# Finding the strain along [111] under uniaxial stress that gives HfN (rock salt) a chosen density

Calculations with WC in SIESTA seek the strain along [111] under uniaxial stress at which the density of HfN (rock salt) equals 13.959 g/cm³, within 0.009 g/cm³. The possible settings are -1.2, 0, +1.2 and +2.4 %. Values between them were not calculated.

At +1.2 %, the first result is 13.904 g/cm³. So far the value was too low. The search moved to −1.2 % because stretching a crystal usually lowers its density. This run gave 14.026 g/cm³. By a linear estimate, the target lies at about +0.1 %. The run is made at 0 %, the nearest possible setting. It yields 13.964 g/cm³. The result lies within the tolerance. No further runs were needed.

A full list of the runs follows. The table keeps the order in which they were made.

```
strain (%)	density (g/cm³)
1.2	13.904
-1.2	14.026
0	13.964
```